### Search over biaxial strain in the (0001) plane for a set mean nearest-neighbour distance of Zn4SeS3 (P3m1)

Aim: find the biaxial strain in the (0001) plane at which Zn4SeS3 (P3m1) has a mean nearest-neighbour distance of 2.355 Å (tolerance 0.001 Å). Method: AM05, run in SIESTA. The available settings are 0, +0.5, +1 and +1.5 %. No runs are possible between or beyond them.

Starting at +1.5 % gives 2.360 Å. The result is too high, and stretching a crystal usually moves its atoms apart. Moved to +1 % accordingly, which gives 2.358 Å. Not there yet, though the trend is right. The run at 0 % gives 2.352 Å. Drawing a straight line through the last two points puts the target near +0.50 %. The closest setting on offer is +0.5 %. Result: 2.355 Å. That meets the target of 2.355 Å within tolerance. No further runs needed.